The aim is to identify, among 9 crystals that contain magnesium, one with an effective hole mass of 0.32 mₑ within 0.02 mₑ, and to this end the candidates are calculated one at a time with r2SCAN in VASP 6.6.1.

Earlier calculations have already provided the minimum direct gap for every candidate, and these values are collected below.

| candidate | structure | minimum direct gap (eV) |
|---|---|---|
| Na2Mg2SbP | P4mm | 1.355 |
| Ca2Mg4Bi3Sb | P3m1 | 1.379 |
| MgPb3S4 | R-3m | 1.039 |
| Mg8TeSe3S4 | P3m1 | 1.920 |
| Mg7SeS6 | Imm2 | 3.621 |
| MgSiAsP | I2_12_12_1 | 1.558 |
| MgCd2Te3 | I-4m2 | 1.700 |
| MgZn3O4 | Cc | 1.836 |
| Mg5Hg2Te6Se | Imm2 | 1.645 |

Earlier results for crystals that contain magnesium show that those with a larger minimum direct gap mostly have a larger effective hole mass, and this trend guides the choice of candidates.

1. The search begins with MgPb3S4, whose effective hole mass comes out as 0.21 mₑ.
2. Because the value is below the target, Ca2Mg4Bi3Sb is tried next, since its minimum direct gap of 1.379 eV is larger. It returns 0.19 mₑ.
3. The result for Ca2Mg4Bi3Sb moved away from the target, contrary to the rule of thumb, which shows that the minimum direct gap is not all that counts. The search nevertheless continues. With the value too low, the next choice is MgZn3O4, which has a larger minimum direct gap of 1.836 eV and gives 0.80 mₑ.
4. A linear estimate based on the last two results suggests a minimum direct gap of about 1.476 eV. Of the remaining crystals, MgSiAsP (1.558 eV) lies nearest to this, and its result is 0.32 mₑ.

It follows that this is the crystal being looked for, found after four runs.